The search determines the thickness of a film with (110) faces at which the ionisation energy of BN (zinc blende) reaches 6.545 eV to within 0.020 eV, using PW91 calculations in GPAW 26.7.0. Structures had previously been relaxed with PBEsol. Values exist only at 3.8, 5.1, 6.4 and 7.7 Å, with no intermediate settings.

The search starts at 7.7 Å, with 6.647 eV.

Since the result at the extreme setting was already too high, the search continues on the one remaining side with 5.1 Å, which gives 6.548 eV. This meets the target within the tolerance and concludes the search.